Using r2SCAN in GPAW, we vary the pressure for YZn (CsCl type) until its mean nearest-neighbour distance comes to 3.06 Å, within 0.01 Å. Runs are possible only at the following settings: 0, 2, 4 and 6 GPa.

Starting at 0 GPa, we get 3.09 Å. The current result is too high. We know that pressure usually brings the atoms closer together, so we move to 2 GPa, and the value there is 3.06 Å. This is within the tolerance, so the search ends here.